The question is this. At which biaxial strain in the (001) plane does the maximum zone-centre phonon frequency without LO shift of Nb2AsP (Imm2) reach 356.32 cm⁻¹, within 0.80 cm⁻¹? Calculations with PBE in the unnamed plane-wave code will answer it. Only the settings -1, 0, +1 and +2 % can be computed. Values between them are not available.

We begin at 0 %. The result is 366.44 cm⁻¹.

The value is too high, but one run gives no direction. A further run at +1 % is needed. It yields 361.41 cm⁻¹.

A straight line through the two latest results suggests about +2.0 %. Since +2 % is the nearest setting, we run there. It gives 356.33 cm⁻¹.

The target of 356.32 cm⁻¹ is thus met. The search required three runs.